Target band gap search in crystals that contain nitrogen

Which of 13 crystals that contain nitrogen has a band gap of 2.2 eV, within 0.2 eV? The band gap is calculated with PBE+D4 in VASP 6.6.1, one candidate at a time. Relaxation of the structures had been done with PBEsol ahead of these runs. Known values of mean atomic mass for the candidates are as follows.

| candidate | structure | mean atomic mass (u) |
|---|---|---|
| Ga2PN | Pmn2_1 | 46 |
| Si3N4 | P31c | 20 |
| KBeN | Cmce | 21 |
| Na2LiN3O6 | Imm2 | 16 |
| Ca2BrN | R-3m | 44 |
| SrCu2N2 | P2/m | 49 |
| B4AsN3 | Pmm2 | 20 |
| BeCuN | P2_1/c | 29 |
| InBSbN | R3m | 65 |
| BeAgN | P2_1/c | 44 |
| BaSrNF | R3m | 64 |
| LiBeN | P2_1/c | 10 |
| Si2N2O | Cmc2_1 | 20 |

Earlier results for crystals that contain nitrogen show that those with a higher mean atomic mass mostly have a smaller band gap. This guides the choice.

With BeCuN as the starting point, the result is 0.5 eV. Too low. Turning to a lower mean atomic mass, the next candidate is LiBeN (10 u), which gives 2.7 eV. Linear estimate: a mean atomic mass near 14 u. The closest remaining candidate is Na2LiN3O6 at 16 u, which yields 2.2 eV. The search ends here, after three runs: this crystal meets the target, 2.2 eV.